Task: find the biaxial strain in the (100) plane at which the strain normal to the plane of ZrHf2Ti2N5 (Imm2) reaches 1.4 %, within 0.1 %. Calculations use MACE-MPA-0 in MACE 0.3.16. The search is confined to -1.6, -0.8, +0.8 and +1.6 %, since runs are possible at these settings only.

At +0.8 %, the first calculation yields -0.6 %.

The result so far is too low, and a crystal that is stretched in a plane usually gets thinner across it. On that basis the search continues with -0.8 %, which returns 0.7 %.

A straight line through the two latest points meets the target near -1.66 %, so -1.6 % is chosen. Result: 1.3 %.

That meets the target of 1.4 % within the set tolerance, so no further runs are needed.